This experiment determines, with CAM-B3LYP in VASP, the strain along [001] under uniaxial stress at which MgO (rock salt) has a band gap within 0.01 eV of 10.06 eV. Geometries were taken from a prior relaxation with r2SCAN. No setting other than -2, -1, 0, +1 and +2 % can be used in the runs.

First setting: +1 %. Result: 9.89 eV. This is too low. As the direction is not yet known, a second run is made at 0 %, giving 9.98 eV. The last two runs, joined by a straight line, place the target at about −0.9 %. At −1 %, the nearest setting available, the result is 10.02 eV. A straight line through the last two runs reaches the target at about −2.0 %. The nearest available setting is −2 %, which gives 10.06 eV. The result agrees with the target of 10.06 eV to within the tolerance, so the search is complete after four runs.